**Finding the biaxial strain in the (0001) plane at which LaY3O6 (R3) reaches a target band gap**

The question here is at which biaxial strain in the (0001) plane the band gap of LaY3O6 (R3) reaches 4.211 eV, within 0.007 eV. Calculations with PBEsol in VASP 6.6.1 are used to answer it. Only the settings -1.5, -1, -0.5 and 0 % were available for the runs.

At 0 %, the first run yields 4.159 eV.

Because the opening run already used the outermost setting and came out too low, the search could move in one direction only. The next run used -1 %, with the result 4.256 eV.

According to a linear estimate from the last two runs, the target lies near -0.54 %. The closest available setting, -0.5 %, gives 4.209 eV.

Since this result is close enough to the target of 4.211 eV, the search ends.